The question is at which share of In replaced by Ga the formation energy of BaNaIn3P4 (P-43m) reaches -0.23 eV/atom, within 0.01 eV/atom. Calculations with PBE in ABINIT answer it. Values can be obtained at 0, 33.3, 66.7 and 100 %, but not in between.

The first setting is 66.7 %. It gives -0.19 eV/atom. The value is too high. The direction is not yet known. A second run at 0 % gives -0.26 eV/atom. A straight line through the last two points crosses the target at about 29 %. The run at 33.3 %, the nearest setting, gives -0.23 eV/atom. With this, the target is reached. Three runs were needed in total.

All runs described above are collected in the following table. They appear in the order of calculation.

<table>
<tr><th>share replaced (%)</th><th>formation energy (eV/atom)</th></tr>
<tr><td>66.7</td><td>-0.19</td></tr>
<tr><td>0</td><td>-0.26</td></tr>
<tr><td>33.3</td><td>-0.23</td></tr>
</table>